## Matching a wanted formation energy within crystals that contain cadmium

Among 10 crystals that contain cadmium, we look for one with a formation energy of -1.6675 eV/atom, within 0.0600 eV/atom. Each candidate is calculated in turn with PBEsol in VASP.

Previous calculations supply the following values of mean nearest-neighbour distance:

| candidate | structure | mean nearest-neighbour distance (Å) |
|---|---|---|
| MnCdO2 | P3m1 | 2.0791 |
| Mg2ZnCdO4 | Pm | 1.9896 |
| Zn2CdHg7Te10 | P1 | 2.7446 |
| Zn3CdSiSnO8 | R3m | 1.8966 |
| CaZn2CdO4 | Pm | 2.0347 |
| CdS | P6_3mc | 2.5253 |
| CeCdPd | P-62m | 2.8688 |
| CdPbSe2 | Pmn2_1 | 2.8208 |
| Cd2SnPb2Te5 | R3m | 3.0769 |
| Zn2Cd2SO3 | P4/mmm | 2.1939 |

Earlier results for crystals that contain cadmium show that those with a larger mean nearest-neighbour distance mostly have a higher formation energy. This guides the choice among the candidates. The first candidate is CeCdPd, with a formation energy of -0.5214 eV/atom. This is too high, so a crystal with a smaller mean nearest-neighbour distance is next: MnCdO2, with 2.0791 Å. It gives -1.1123 eV/atom. To lower the result, we choose Zn3CdSiSnO8, whose mean nearest-neighbour distance of 1.8966 Å is smaller. The calculation gives -1.6541 eV/atom. This crystal is therefore the one sought, and the search ends after three runs.